We have 14 crystals that contain tantalum. We want one with a formation energy of -1.071 eV/atom, give or take 0.100 eV/atom. Each candidate is calculated separately with r2SCAN+rVV10 in VASP.

Each candidate has a known mean atomic mass. The following table lists them.

| candidate | mean atomic mass (u) |
|---|---|
| Ta3Sn (Pm-3n) | 165.39 |
| TaN (NiAs type) | 97.48 |
| Ca2TaBiO6 (Pmm2) | 56.61 |
| Ba2TiTaO6 (Fm-3m) | 59.95 |
| TaMo3Te8 (Imm2) | 124.13 |
| TiTaRu2 (P4/mmm) | 107.74 |
| TaW3 (Ama2) | 183.12 |
| TaW2N3 (P-6m2) | 98.44 |
| TaAu3 (P4/mmm) | 192.96 |
| TiTaMo2Se8 (Pmm2) | 87.71 |
| TaPtSe2S2 (C2/m) | 99.68 |
| ZrTaSi2 (P4/mmm) | 82.09 |
| TaMo2S6 (C2/m) | 62.80 |
| TaNbTe3S (P3m1) | 114.79 |

Here is a useful pattern from earlier results. Among crystals that contain tantalum, the formation energy is mostly higher when the mean atomic mass is higher. This guides the search.

Let us begin with Ba2TiTaO6. Its formation energy is -3.442 eV/atom. This result is too low. So we pick a crystal with a higher mean atomic mass. We choose Ta3Sn, whose mean atomic mass is 165.39 u. It gives -0.098 eV/atom. By a straight line through the last two points, the target lies near 134.71 u in mean atomic mass. TaMo3Te8 (124.13 u) is nearest and gives -0.319 eV/atom. The value lies above the target. The next candidate should have a lower mean atomic mass. TiTaMo2Se8 has 87.71 u, and it gives -0.857 eV/atom. A straight line through the last two results puts the target at a mean atomic mass of about 73.22 u. Of the remaining candidates, ZrTaSi2 comes nearest (82.09 u), and it gives -0.386 eV/atom. The result for ZrTaSi2 moved away from the target. This goes against the rule of thumb. So the mean atomic mass is not all that counts. We continue the search. Since the value is too high, TaMo2S6 follows, its mean atomic mass being lower at 62.80 u. It yields -1.019 eV/atom. This crystal is the one we wanted. The search ends after six runs.